**Pressure needed for Si3N4 (P6_3/m) to reach a target maximum zone-centre phonon frequency without LO shift**

For Si3N4 (P6_3/m), the pressure was sought at which the maximum zone-centre phonon frequency without LO shift equalled 1111.72 cm⁻¹ to within 3.00 cm⁻¹. All runs used PBEsol in Quantum ESPRESSO. Only the settings 0, 5, 10 and 15 GPa were available for runs.

The starting point was 0 GPa. The result was 1042.59 cm⁻¹. The search started from an end setting, where the value was found to be too low. This left settings on one side only. 10 GPa followed and yielded 1089.49 cm⁻¹. A straight-line estimate through the last two results gave roughly 14.7 GPa. Rounded to the nearest available setting, 15 GPa, this yielded 1110.45 cm⁻¹. The tolerance was met, and the search ended here.